The volume per atom of CdSiCS (P3m1) is to be brought to 15.97 Å³, within 0.01 Å³, by adjusting the strain along [0001] under uniaxial stress. All runs use SevenNet-0 in SevenNet. Only the settings -1.5, -1, -0.5 and 0 % are accessible to the calculations.

The first run, at 0 %, gives 16.00 Å³.

At this stage the result is too high. It is known that stretching a crystal usually gives it more volume. The search therefore moves to -1 %, where the value is 15.94 Å³.

From the last two runs, a linear estimate puts the target at approximately -0.50 %. The nearest setting that can be used is -0.5 %, which gives 15.97 Å³.

This meets the target within the tolerance. The search concludes after three runs.

Table of all runs, listed in the order of execution:

| strain (%) | volume per atom (Å³) |
|---|---|
| 0 | 16.00 |
| -1 | 15.94 |
| -0.5 | 15.97 |